**Screening of crystals of space group P2_1/c for a target minimum direct gap**

Among 9 crystals of space group P2_1/c, one with a minimum direct gap of 1.1 eV, within 0.1 eV, was sought. The minimum direct gap was calculated for one candidate at a time with VASP at the revTPSS level. Prior to these calculations, the structures were relaxed with PBEsol. Known values of the mean atomic mass for the candidates are listed as follows.

```
candidate  mean atomic mass (u)
La2YScO6                     51
SnSiO4                       35
YTaO4                        56
RuSbS                        85
ZrHfO4                       56
FeSbS                        70
IrAs2                       114
OsSbS                       115
YScAl2O6                     28
```

Since, for crystals of space group P2_1/c, a higher mean atomic mass has mostly been accompanied by a smaller minimum direct gap in earlier results, candidates are chosen with this in view.

1. The first candidate was YScAl2O6, for which a minimum direct gap of 3.3 eV was obtained.
2. A result above the target was obtained, so RuSbS was selected, having a higher mean atomic mass of 85 u. The calculation gave 1.2 eV.

This crystal is therefore the one that was sought, and the search is ended.